**Which of the crystals of three elements comes closest to the target transverse speed of sound**

Which of 14 crystals of three elements has a transverse speed of sound of 1.08 km/s, within 0.08 km/s? To answer this, we calculated the transverse speed of sound of the candidates one at a time, with CHGNet 0.3.0 in the chgnet package.

Below, each candidate appears with its mean atomic mass, which was available from the outset.

```
candidate,mean atomic mass (u)
WSn3O8 (P2),55.7
TaW2O8 (Cmmm),61.5
Ga4Sb3As (P-43m),89.9
BaSnO3 (cubic perovskite),60.8
CaCuO2 (P4/mmm),33.9
Ba2TiO4 (I4/mmm),55.2
ScNiSb (half-Heusler),75.1
LiNbO3 (R3c),29.6
BaIrO3 (cubic perovskite),75.5
Fe3AsO7 (R3m),32.2
Mg3CdO4 (Pm),31.2
BaCd2P2 (P-3m1),84.8
MgCoO2 (P3m1),28.8
HfNiO3 (R-3),57.0
```

Within crystals of three elements, earlier results show the mean atomic mass and the transverse speed of sound moving in opposite directions for the most part, with a higher mean atomic mass mostly meaning a lower transverse speed of sound, and this informed the order of the search. For MgCoO2, the first candidate, the transverse speed of sound turned out to be 2.71 km/s. Since the value lay above the target, the next candidate was ScNiSb, which has a higher mean atomic mass of 75.1 u, and its calculation returned 1.07 km/s. The search therefore stopped with this crystal as the one being looked for.